The elastic constant C33 of crystals of space group P3m1: a targeted search

The question addressed here is which of 13 crystals of space group P3m1 reaches an elastic constant C33 of 117.9 GPa, allowing a deviation of 10.0 GPa. Candidates were calculated singly with GFN1-xTB in tblite 0.8.0. The following table lists the volume per atom of each candidate, taken from earlier calculations.

| candidate | volume per atom (Å³) |
|---|---|
| Ga2AsP | 23.172 |
| AlGaIn4P6 | 24.743 |
| NbSi5C6 | 11.707 |
| Si7Ge5 | 22.906 |
| Si3Ge2Sn | 24.112 |
| Si8Ge3Sn | 23.302 |
| Si3Sn | 24.109 |
| AlGa2In3P6 | 24.026 |
| Si6GeSn5 | 26.490 |
| Si5PbC6 | 12.156 |
| Ga5InAs3P3 | 23.467 |
| Si3Ge3SnC | 20.764 |
| ZrSi3C4 | 12.634 |

For crystals of space group P3m1, earlier results indicate that the elastic constant C33 is mostly lower where the volume per atom is larger. The choice of candidates follows this tendency.

The first candidate is NbSi5C6, whose elastic constant C33 comes out as 368.2 GPa. The value lies above the target. AlGaIn4P6, whose volume per atom is larger at 24.743 Å³, is therefore calculated next and gives 138.4 GPa. The last two results define a straight line. It reaches the target at a volume per atom of about 25.906 Å³. Among those left, Si6GeSn5 is closest, at 26.490 Å³, and gives 120.5 GPa. Since the value is within the tolerance, this crystal is identified as the one sought, and no further candidates need to be examined.